The target was a transverse speed of sound of 1.5 km/s, within 0.1 km/s. The candidates were 14 crystals of three elements. I calculated one at a time, with PET-OMat-S in UPET.

Below is what earlier calculations give for the volume per atom of each candidate.

| candidate | structure | volume per atom (Å³) |
|---|---|---|
| TaNb4P5 | Amm2 | 16.16 |
| MnRuP2 | P2_1/m | 12.48 |
| Mn2NiPd | I4/mmm | 13.75 |
| SrAg2Se2 | P-3m1 | 25.32 |
| CdSnS2 | Pmmm | 22.93 |
| Co3Ni3Sn2 | Pmm2 | 12.96 |
| ZrMoN2 | P312 | 11.22 |
| Ti5Al10Mo | P4mm | 15.84 |
| BeSO4 | I-4 | 12.31 |
| MoSiC2 | P3m1 | 11.58 |
| Cd6Te5Se | Cm | 35.22 |
| ZnWSe4 | Pnc2 | 22.09 |
| Re2SiGe | P2_1 | 14.51 |
| Al3Ni2Ag | P2/m | 13.69 |

Earlier results for crystals of three elements show that those with a larger volume per atom mostly have a lower transverse speed of sound. I used that to pick the next candidate.

1. First up was Re2SiGe. The result was 2.6 km/s.
2. The result was above the target. So I went to a larger volume per atom and chose ZnWSe4 (22.09 Å³). That gave 1.9 km/s.
3. The last two results, on a straight line, call for a volume per atom near 26.42 Å³. Among the remaining crystals, SrAg2Se2 is closest with 25.32 Å³. Its result was 1.5 km/s.

This one fits, so I stopped here.